We search 8 crystals that contain zirconium for a minimum direct gap of 2.41 eV, allowing a tolerance of 0.10 eV. Each candidate is treated individually with VASP at the revTPSS level. Structural relaxation preceded the present calculations and was carried out with PBE.

The following table gives the known mean atomic mass for all candidates.

| candidate | mean atomic mass (u) |
|---|---|
| ZrS2 (I4_1/amd) | 52 |
| ZrO2 (Pca2_1) | 41 |
| ZrHf2SiO8 (Pmm2) | 50 |
| ZrHf2GeO8 (Pmm2) | 54 |
| ZrTiPb2O6 (P4/mmm) | 65 |
| Zr2HfGeO8 (P-42m) | 47 |
| ZrTiO4 (P2_1/m) | 34 |
| ZrAl2PbO6 (R32) | 45 |

Earlier results for crystals that contain zirconium show that those with a higher mean atomic mass mostly have a smaller minimum direct gap. This tendency guides the choice of candidates. For the first candidate, ZrS2, the calculation yields 0.90 eV. The result being too low, the search proceeds to ZrO2, whose mean atomic mass of 41 u is lower. It returns 4.09 eV. A straight line through the last two results places the target at a mean atomic mass of about 47 u. Among the remaining candidates, Zr2HfGeO8 (47 u) comes closest and gives 3.93 eV. This result is too high, so a crystal with a higher mean atomic mass is chosen next: ZrHf2SiO8, with a mean atomic mass of 50 u. It gives 1.80 eV. The search ends without a crystal meeting the target of 2.41 eV. Given the computed values and the selection rule, a suitable crystal should have a mean atomic mass in the range 47 u to 50 u, yet no untried candidate lies in that range. The nearest value, 1.80 eV, was obtained for ZrHf2SiO8.